## Search over strain along [100] under uniaxial stress for a target volume per atom in AlBAs2 (P-4m2)

To find the strain along [100] under uniaxial stress at which the volume per atom of AlBAs2 (P-4m2) comes to 18.014 Å³ within 0.010 Å³, we ran PBEsol calculations in ABINIT 10.8.3. Runs were only possible at -0.5, 0, +0.5 and +1 %.

The first run, at 0 %, gave 17.991 Å³.
Because stretching a crystal usually gives it more volume and the last result was too low, the next setting followed directly: +1 %. Its run gave 18.104 Å³.
The target was bracketed by 0 % and +1 %. We ran +0.5 % next, between the two, and obtained 18.047 Å³.
We found no setting that hit 18.014 Å³ within the tolerance. The neighbouring settings 0 % and +0.5 % fell on either side of it, and the closer result came from 0 %, at 17.991 Å³. A straight line through both results crossed the target near +0.21 %.